**Tuning the volume per atom of NbSi2 (Cmcm) by biaxial strain in the (001) plane**

We look for the biaxial strain in the (001) plane that brings the volume per atom of NbSi2 (Cmcm) to 15.072 Å³, to within 0.040 Å³, calculating with HSE06 in the unnamed plane-wave code. Only the settings -1.2, 0, +1.2 and +2.4 % were available for the calculations.

At 0 %, the first calculation gives 14.821 Å³.

The value so far is too low. Since stretching a crystal usually gives it more volume, the next setting should lie on the side that corrects this, so we try +1.2 %, which gives 15.066 Å³. Since the result now agrees with the target within the tolerance, no further runs are needed.